**A target minimum direct gap among crystals that contain selenium**

Target: a minimum direct gap of 0.78 eV, within 0.03 eV. Candidates: 10 crystals that contain selenium. Each is calculated in turn with LDA, using FLEUR. Structures had been relaxed with r2SCAN+D3(BJ) before these calculations. Already known for every candidate is its mean atomic mass:

| candidate | mean atomic mass (u) |
|---|---|
| WSe2 (P6_3/mmc) | 113.9 |
| HfPtSe2S2 (Pm) | 99.3 |
| MoSe2 (R3m) | 84.6 |
| ZrSnSe2S2 (P3m1) | 72.0 |
| AlSe (R3m) | 53.0 |
| Bi4TeSe5 (Cm) | 135.8 |
| GaSe (P-6m2) | 74.3 |
| HgSe (P3_221) | 139.8 |
| InSe (C2/m) | 96.9 |
| WSeS (P-6m2) | 98.3 |

In earlier results for crystals that contain selenium, mean atomic masses and minimum direct gaps mostly move in opposite directions. A higher mean atomic mass thus suggests a smaller minimum direct gap. The first candidate is AlSe. Its minimum direct gap comes out as 1.83 eV. Too high, so next a crystal with a higher mean atomic mass: WSe2, at 113.9 u. It gives 1.48 eV. The value exceeds the target, so the choice moves to a higher mean atomic mass. HgSe (139.8 u) gives 0.79 eV. This matches the target of 0.78 eV, so this crystal is the one sought. The search ends after three runs.